### The minimum optical phonon frequency of TiB2 (P6/mmm) as a function of shear strain between [0001] and [1-100]

At which shear strain between [0001] and [1-100] does TiB2 (P6/mmm) reach a minimum optical phonon frequency of 502.7 cm⁻¹, within 2.0 cm⁻¹? We answer this with PBEsol calculations in CP2K 2026.2. We can run at 0, +1.12, +2.25 and +3.38 % only.

First, at 0 %: 524.4 cm⁻¹. Starting from an extreme setting left just one direction open once the first value proved too high. Next in line is +2.25 %, which yields 503.7 cm⁻¹. The target of 502.7 cm⁻¹ is thus met within the tolerance after two runs.